Using HSE06 in VASP, we calculate the minimum direct gap of 13 crystals of three elements one at a time until one lies within 0.080 eV of 0.607 eV. The crystal structures were relaxed with r2SCAN before these calculations. Below, the candidates are listed with their known mean atomic mass.

\begin{tabular}{lrr}
\hline
candidate & structure & mean atomic mass (u) \\
\hline
SiSn6O8 & F-43m & 57.9 \\
GeSn3O8 & Cmmm & 46.4 \\
LiZnSb & half-Heusler & 64.7 \\
InAgS2 & I-42d & 71.7 \\
GaInSb2 & Pmn2\_1 & 107.0 \\
Zn5CdO6 & P3m1 & 44.6 \\
MgZnTe2 & P3m1 & 86.2 \\
LuInN2 & I4\_1/amd & 79.5 \\
Ga2InAs3 & Imm2 & 79.8 \\
Pb8SeS7 & P2/m & 122.6 \\
SrCdO2 & P4/mmm & 58.0 \\
BaSrGe & half-Heusler & 99.2 \\
Ge5Te4Se & I4/mmm & 95.3 \\
\hline
\end{tabular}

Among crystals of three elements, a higher mean atomic mass has mostly gone with a smaller minimum direct gap in earlier results. The search uses this to choose candidates.

The first candidate is GaInSb2. Its minimum direct gap comes out as 0.485 eV. Since the value is below the target, the next choice is BaSrGe, whose mean atomic mass is lower at 99.2 u. The result is 0.571 eV. BaSrGe meets the target with 0.571 eV. The search took two runs.